Finding the biaxial strain in the (11-20) plane at which LiNbO2 (P6_3/mmc) reaches a set mean nearest-neighbour distance

Question: which biaxial strain in the (11-20) plane gives LiNbO2 (P6_3/mmc) a mean nearest-neighbour distance of 2.145 Å, within 0.001 Å? It is answered by runs with PET-OMat-S in UPET. At settings other than -0.5, 0, +0.5 and +1 %, no runs are possible.

A first calculation at 0 % yields 2.142 Å. Next step: +0.5 %, chosen because the value is too low and stretching a crystal usually moves its atoms apart. This run gives 2.145 Å. This is within the tolerance, so the search ends here.